**Adjustment of strain along [010] under uniaxial stress for a prescribed transverse strain of HfTi3C2N2 (Pmm2)**

The strain along [010] under uniaxial stress at which the transverse strain of HfTi3C2N2 (Pmm2) comes to 0.53 %, within 0.05 %, is sought. Calculations were performed with PET-OMAD-S in UPET 0.3.1. No settings other than -3, -1.5, +1.5 and +3 % were considered in the calculations.

The first run, at +3 %, gives -0.51 %. The next run used -1.5 %, which gave 0.26 %. This setting was chosen on the side indicated by physics, since a crystal that is stretched in one direction usually shrinks across it and the preceding value was too low. The last two runs, joined by a straight line, place the target at about -3.1 %. At -3 %, the nearest setting available, 0.53 % is obtained. This value lies within the tolerance, so the search was concluded after three runs.

In the table below, the runs described above are given in chronological order.

<table>
<tr><th>strain (%)</th><th>transverse strain (%)</th></tr>
<tr><td>3</td><td>-0.51</td></tr>
<tr><td>-1.5</td><td>0.26</td></tr>
<tr><td>-3</td><td>0.53</td></tr>
</table>